To find which of 9 crystals that contain tin has a shear modulus of 60.9 GPa, within 2.0 GPa, we run PET-OMat-S calculations in UPET on one candidate at a time.

The table below lists the mean nearest-neighbour distance of every candidate, taken from earlier calculations.

| candidate | structure | mean nearest-neighbour distance (Å) |
|---|---|---|
| ZnCu2SnTe3S | P1 | 2.4542 |
| Sn3N4 | Fd-3m | 2.1452 |
| TiMn5Sn2 | Amm2 | 2.5313 |
| Si3Sn4Pb | Cm | 2.6687 |
| La2Ni2Sn | P4/mbm | 2.8121 |
| Si2GeSnC2 | Imm2 | 2.0745 |
| CuAgSn2 | P-3m1 | 2.7166 |
| CoCuAgSn | Pmmm | 2.6771 |
| Fe2NiSn | Ama2 | 2.4908 |

Earlier results for crystals that contain tin show that those with a larger mean nearest-neighbour distance mostly have a lower shear modulus. We use this to guide the choice.

Candidate one is La2Ni2Sn, and its shear modulus is 20.8 GPa. Too low. We pick a crystal with a smaller mean nearest-neighbour distance, ZnCu2SnTe3S (2.4542 Å), and get 21.8 GPa. This lies below the target. A crystal with a smaller mean nearest-neighbour distance comes next, namely Si2GeSnC2 (2.0745 Å), and the result is 61.7 GPa. This is the crystal we were looking for.